The task is to find, among 11 crystals of space group Pmm2, one with a density of states near the Fermi level within 0.010 states/eV per atom of 0.640 states/eV per atom. Each candidate requires a separate PBE calculation in SIESTA 5.4.2. Structures: relaxed with r2SCAN prior to these calculations.

The mean atomic mass of each candidate, known beforehand, is given in the table.

```
candidate  mean atomic mass (u)
TiWSiC                       68
ZrHfV2Si4                    60
NbWSiC                       79
TaWSiC                      101
WMoSiC                       80
ZrTaNb2N4                    64
TaVCN                        64
ZrTaV2Si4                    61
ZrV2MoSi4                    50
Au3Pd3Sn2                   143
ZrNbV2Si4                    50
```

In earlier results for crystals of space group Pmm2, the density of states near the Fermi level mostly falls as the mean atomic mass rises: a higher mean atomic mass goes with a lower density of states near the Fermi level. The candidates are chosen accordingly. The first candidate is WMoSiC, with a density of states near the Fermi level of 0.471 states/eV per atom. The value is below the target, which calls for a lower mean atomic mass. ZrV2MoSi4, at 50 u, gives 0.645 states/eV per atom. The tolerance is met, and this crystal is the one looked for. The search took two runs.